The task was to find the share of P replaced by Sb that brought the heat capacity at 300 K of InP (zinc blende) to 22.71 J/(K·mol of atoms), within 0.08 J/(K·mol of atoms). Calculations were done with PBEsol in VASP. The available runs covered 0, 25, 50, 75 and 100 % and no other settings.

The search began at 75 %, with a result of 23.94 J/(K·mol of atoms). The value was above the target, and the direction was not yet known, so we tried 25 % next. This gave 23.19 J/(K·mol of atoms). The last step went the right way but not far enough, so the next run was at 0 %. It gave 22.66 J/(K·mol of atoms). The value was within the tolerance, which ended the search. Interpolating between runs, exactly 22.71 J/(K·mol of atoms) would have been reached at about 2.4 %.